This entry records a search among 10 crystals of space group Pmn2_1 for one with a density of 5.97 g/cm³, to within 0.10 g/cm³. Candidates are calculated one after another using MACE-MPA-0 in MACE. The candidates and their known values of the mean atomic mass are listed below.

```
candidate   mean atomic mass (u)
ScNbB2                        40
AlCo2Sb                       67
CdSO4                         35
ScVAlAs                       49
GaBSbN                        54
HfNiSiGe                      84
In2AsN                        80
TiVCo2Si2                     45
LuHO2                         52
Ti2NiIrSi2                    67
```

The choice is guided by a trend seen in earlier results for crystals of space group Pmn2_1: where the mean atomic mass is higher, the density is mostly higher as well.

For ScNbB2, the first candidate, the calculation gave 5.49 g/cm³.

Too low. Following the rule of thumb, TiVCo2Si2 was chosen next for its higher mean atomic mass of 45 u, and it gave 5.98 g/cm³.

The result matches the target of 5.97 g/cm³, so this is the crystal that was looked for. The search took two runs.